## Finding the biaxial strain in the (001) plane that gives BAs (zinc blende) a target mean nearest-neighbour distance

Which biaxial strain in the (001) plane gives BAs (zinc blende) a mean nearest-neighbour distance of 2.0781 Å, within 0.0020 Å? We address this with PBE+D4 calculations in VASP 6.6.1. Calculations are available only at -1.5, 0, +1.5 and +3 %.

We start at -1.5 %. This gives 2.0484 Å. The result to date is too low. The next step follows from the fact that stretching a crystal usually moves its atoms apart. Setting +1.5 % gives 2.0791 Å.

It matches 2.0781 Å within the tolerance. The search ends after two runs. By interpolation, the setting for exactly 2.0781 Å is about +1.40 %.